Which biaxial strain in the (001) plane brings the maximum zone-centre phonon frequency without LO shift of Si2GeSn (Pmm2) to 408.3 cm⁻¹ within 1.0 cm⁻¹? Runs with rev-vdW-DF2 in CP2K answer this. The available settings are 0, +0.75, +1.5 and +2.25 %. No other settings can be run.

First run: 0 %, giving 430.6 cm⁻¹. The first run used an end setting and gave a value that was too high. Only settings on one side remain. The next is +0.75 %, which gives 423.1 cm⁻¹.

A straight line through the last two points gives about +2.23 %. The nearest available setting is +2.25 %. It yields 407.7 cm⁻¹. That matches 408.3 cm⁻¹ within the tolerance, and the search is done.